Search over biaxial strain in the (0001) plane for a target strain normal to the plane in BaAlSiH (P3m1)

We search for the biaxial strain in the (0001) plane at which the strain normal to the plane of BaAlSiH (P3m1) reaches -0.719 % within 0.070 %, computing each run with PBE in VASP. Runs are possible only at -1, -0.5, +0.5 and +1 %, and the search therefore stays within this set.

We start at -0.5 % and obtain 0.367 %. So far the value is too high. We know that a crystal that is stretched in a plane usually gets thinner across it. The next run therefore uses +0.5 % and returns -0.364 %. A straight line through the last two runs reaches the target at about +0.99 %. The nearest available setting is +1 %, and it gives -0.725 %. This lies within the tolerance, and the search ends after three runs.